## Finding the biaxial strain in the (11-20) plane that sets the volume per atom of LiO (P6_3/mmc)

The task is to find the biaxial strain in the (11-20) plane at which LiO (P6_3/mmc) has a volume per atom of 8.12 Å³, within 0.02 Å³. Each trial is a PBEsol calculation in the unnamed plane-wave code. Runs are available at -1, 0, +1 and +2 % only, so the answer must be sought among these settings.

A first calculation at 0 % yields 7.99 Å³.

It is known that stretching a crystal usually gives it more volume. With the present result too low, that points us towards +1 %, and the calculation there gives 8.11 Å³. We are within the tolerance, so the search is complete.